Searching crystals of space group P312 for a target maximum zone-centre phonon frequency without LO shift

I look among 9 crystals of space group P312 for one with a maximum zone-centre phonon frequency without LO shift of 713.2 cm⁻¹ within 9.0 cm⁻¹, calculating each candidate in turn with PBE in VASP.

Earlier calculations provide the bulk modulus for each candidate, as follows.

```
candidate  bulk modulus (GPa)
Ta6CN2                  280.4
LiNiIO6                  65.3
CdMoSnO6                102.9
BaGaAgF6                 49.6
LiPtClO6                 73.7
NaCaLaCl6                24.5
BaLiGaF6                 49.6
BaNaGaF6                 47.5
CaNbAsO6                104.3
```

For crystals of space group P312, a higher bulk modulus has mostly gone with a higher maximum zone-centre phonon frequency without LO shift in earlier results, and this guided my choice.

I start with LiNiIO6, whose maximum zone-centre phonon frequency without LO shift comes out at 660.2 cm⁻¹. That is too low, so I take a crystal with a higher bulk modulus next: CdMoSnO6, with 102.9 GPa. It gives 708.4 cm⁻¹. So this crystal is the one I was looking for, found after two runs.